To find the biaxial strain in the (10-10) plane that brings the in-plane stress of CdPbSeS (R3m) to 0.9 GPa (within 0.2 GPa), I ran a series of PBEsol calculations with VASP. For this one, runs can be done at -2, -1, +1 and +2 % and nowhere in between.

A first calculation at +2 % comes out at 1.8 GPa.

The value so far is too high. Since more stretching needs more tensile stress, the next setting to try is -1 %, and that gives -1.0 GPa.

A linear estimate from the last two runs says about +1.0 %. So the next run is at +1 %, the nearest available, giving 0.9 GPa.

That is within the tolerance, so the search stops here.